## Solution: choosing the biaxial strain in the (0001) plane that gives Al8AsP7 (R3m) its wanted density

Question: which biaxial strain in the (0001) plane gives Al8AsP7 (R3m) a density of 2.555 g/cm³, within 0.005 g/cm³? It is answered by runs with PET-OMAD-S in UPET 0.3.1. Runs can be done only at -1.5, -0.75, 0, +0.75 and +1.5 %.

To begin, +1.5 % is tried, giving 2.485 g/cm³.
Here the value is too low. It is known that stretching a crystal usually lowers its density, so +0.75 % is chosen next. The run gives 2.512 g/cm³.
By a linear estimate from the last two runs, the target lies near −0.44 %. The closest setting available, −0.75 %, gives 2.566 g/cm³.
Between −0.75 % and +0.75 % the result crosses the target, so the next run is at 0 %. It gives 2.539 g/cm³.
As the target of 2.555 g/cm³ sits between the results of the neighbouring settings −0.75 % and 0 % and neither is within the tolerance, no setting fits. −0.75 % is the closer of the two, at 2.566 g/cm³. Drawing a straight line between the two results, the target would be met at about −0.44 %.